This search looks for the biaxial strain in the (0001) plane that gives Ge2SiN4 (R3m) a mean nearest-neighbour distance of 1.8888 Å, within 0.0020 Å. All runs use PET-OMat-S in UPET. The choice is limited to -1.5, -0.75, 0, +0.75 and +1.5 %. Runs at other settings are not possible.

The search starts at 0 %, which gives 1.8798 Å.

The value so far is too low. It is known that stretching a crystal usually moves its atoms apart. So the next setting is +1.5 %. It gives 1.8958 Å.

The last two points on a straight line give about +0.84 % for the target. The run goes to +0.75 %, the nearest option, and gives 1.8878 Å.

This is close enough. The search is complete after three runs.